Which of 13 crystals that contain zirconium has a band gap of 3.19 eV, within 0.20 eV? Candidates were calculated one after another with PBE in ABINIT 10.8.3. Prior to these calculations, all structures were relaxed with PBEsol. Already known for all candidates, the mean atomic mass is shown below.

| candidate | mean atomic mass (u) |
|---|---|
| SrZrO3 (Pnma) | 45 |
| ZrO2 (P2_1/c) | 41 |
| MgZrGaRu (F-43m) | 72 |
| ZrS (rock salt) | 62 |
| SrZrO3 (cubic perovskite) | 45 |
| Zr3TiO8 (P-43m) | 37 |
| Zr4AlIn (P-6m2) | 84 |
| ZrHfC2O8 (I-4m2) | 35 |
| ZrHfTi2O8 (Pm) | 41 |
| ZrTiO4 (Cm) | 34 |
| ZrSe2 (fluorite) | 83 |
| Zr2HfN4 (I-42d) | 60 |
| BaZrPt4 (F-43m) | 168 |

Earlier results for crystals that contain zirconium show that those with a higher mean atomic mass mostly have a smaller band gap, and this trend guided the choice of candidates. Starting with Zr2HfN4, we obtain a band gap of 1.53 eV. With the value below the target, we turned to ZrTiO4, whose mean atomic mass is lower at 34 u, giving 3.18 eV. This crystal is therefore the one sought, and the search ended after two runs.